To find the share of Ge replaced by As at which the lattice parameter a of Ge7Sn (Amm2) comes to 4.136 Å (within 0.002 Å), I did a series of SevenNet-l3i5 calculations with SevenNet 0.13.0. For the setting itself, the options are limited to 0, 3.57, 7.14 and 14.29 %.

The first run, at 7.14 %, gave 4.157 Å.

Too high, but with only one run I couldn't tell which way to move. A second run at 14.29 % gave 4.175 Å.

Since the last step went the wrong way, I switched to 3.57 % on the other side and got 4.148 Å.

Right direction, not far enough. Going on to 0 % gave 4.136 Å.

That was close enough, so the search ended after four runs.